For AlAgTe2 (I-42d), the share of Te replaced by Se is sought at which the density equals 5.034 g/cm³ within a tolerance of 0.020 g/cm³. The calculations are done with PBEsol in GPAW. Only the settings 0, 50, 75 and 100 % are available for the runs.

Starting at 50 %, the calculation gives 5.275 g/cm³. As the value exceeds the target and one point gives no direction, a second calculation is carried out at 75 %. It yields 5.174 g/cm³.

The last step went in the right direction but not far enough, so the next run is made further on, at 100 %. It gives 5.044 g/cm³. This lies within the tolerance of the target value, and no further runs are needed.